For TaS2 (CdI2 type) we seek the pressure that brings its lattice parameter c to 5.552 Å, allowing a tolerance of 0.010 Å. The calculations are run with LDA in SIESTA 5.4.2. The calculations can be carried out only at the following settings: 0, 2, 4 and 8 GPa.

A first calculation at 0 GPa yields 5.663 Å. As the current value is too high and pressure usually shortens the lattice parameters, the search moves to 4 GPa. This gives 5.481 Å.

The straight line through the last pair of points crosses the target at about 2.4 GPa, so the next run is at 2 GPa, the nearest setting. It yields 5.555 Å. This meets the target of 5.552 Å within the tolerance, and the search ends after three runs.

Collecting the runs together in the order in which they were made gives the following table.

```
pressure (GPa),c (Å)
0,5.663
4,5.481
2,5.555
```